Screening crystals that contain silicon for a chosen minimum direct gap

Among 12 crystals that contain silicon, I searched for one with a minimum direct gap within 0.20 eV of 3.16 eV, calculating the candidates one at a time with r2SCAN in VASP 6.6.1. All calculations start from structures that I relaxed earlier with PBEsol.

I already had the mean atomic mass for each candidate, as given below.

```json
[
  {"candidate": "SiGeSn2O8 (I-4)", "mean atomic mass (u)": 38.8},
  {"candidate": "Si9Ge (I-4m2)", "mean atomic mass (u)": 32.5},
  {"candidate": "ZrSiO4 (P-4m2)", "mean atomic mass (u)": 30.6},
  {"candidate": "Si2Sn (Imm2)", "mean atomic mass (u)": 58.3},
  {"candidate": "ZrSi4GeN8 (Pm)", "mean atomic mass (u)": 27.7},
  {"candidate": "TiSi3O8 (R3m)", "mean atomic mass (u)": 21.7},
  {"candidate": "In3Si6N11 (P4bm)", "mean atomic mass (u)": 33.4},
  {"candidate": "Si3Ge3SnC (Pmm2)", "mean atomic mass (u)": 54.1},
  {"candidate": "Tl2HgSiTe4 (I-42m)", "mean atomic mass (u)": 143.5},
  {"candidate": "SiO2 (Ima2)", "mean atomic mass (u)": 20.0},
  {"candidate": "SiPbB2O6 (R-3)", "mean atomic mass (u)": 35.3},
  {"candidate": "ZrHf2SiO8 (Pm)", "mean atomic mass (u)": 50.4}
]
```

For crystals that contain silicon, earlier results indicate that a higher mean atomic mass mostly goes with a smaller value of minimum direct gap, and I chose the candidates with this in mind. The first candidate is SiGeSn2O8, and its minimum direct gap comes out as 2.29 eV. Too low, so I looked for a lower mean atomic mass and took ZrSi4GeN8 (27.7 u). The result is 3.15 eV. This is the crystal sought, with a value that matches 3.16 eV within the tolerance.